Using PBE+D3(BJ) in SIESTA, we look for the biaxial strain in the (001) plane that brings the in-plane stress of LuAlGa2O6 (Cm) to -4.5 GPa, with a tolerance of 0.8 GPa. The available settings are limited to -3, -1.5, +1.5 and +3 %.

Starting at -3 %, the result is -7.7 GPa. Our current value is too low, and more stretching needs more tensile stress. The search therefore moves to +1.5 %, which gives 4.1 GPa. A straight line through the last two runs reaches the target at about -1.8 %. The nearest setting available is -1.5 %, which gives -4.3 GPa. The result falls within the tolerance, so the search is finished after three runs.

Here is a summary of all the runs above, kept in the order in which they were carried out.

```
strain (%)  in-plane stress (GPa)
-3                           -7.7
1.5                           4.1
-1.5                         -4.3
```